**WMoTe2Se2 (P-6m2): finding the biaxial strain in the (0001) plane that gives the wanted band gap**

At what biaxial strain in the (0001) plane does the band gap of WMoTe2Se2 (P-6m2) reach 0.265 eV, within 0.010 eV? We answer this with LDA calculations in PySCF 2.15.1. The crystal structures were relaxed beforehand with a different method, r2SCAN+D3(BJ). Only a fixed set of settings can be run: -0.75, 0, +0.75 and +1.5 %.

At 0 %, the first run gives 0.381 eV. We are above the target, but one run gives no direction. The second run, at +0.75 %, gives 0.303 eV. Good direction, but we need more. At +1.5 % the result is 0.231 eV. So no setting hits the target. The target, 0.265 eV, falls between the results for +0.75 % and +1.5 %, two neighbouring settings, but both miss by more than the tolerance. The best we have is +1.5 %, which gives 0.231 eV. A straight line between the two results would reach the target near +1.15 %.